# Search over biaxial strain in the (0001) plane for the target volume per atom of Mn2HgIr4Ge (R-3m)

Target: a volume per atom of 15.3 Å³ for Mn2HgIr4Ge (R-3m), tolerance 0.1 Å³. Variable: biaxial strain in the (0001) plane. Calculations: r2SCAN in the unnamed code. The accessible settings are limited to -3, -1.5, 0, +1.5 and +3 %.

The first run, at +1.5 %, gives 15.0 Å³. Status: too low. Because stretching a crystal usually gives it more volume, the search moves to +3 %, which yields 15.3 Å³. This satisfies the tolerance, so no further runs are needed. Total: two runs.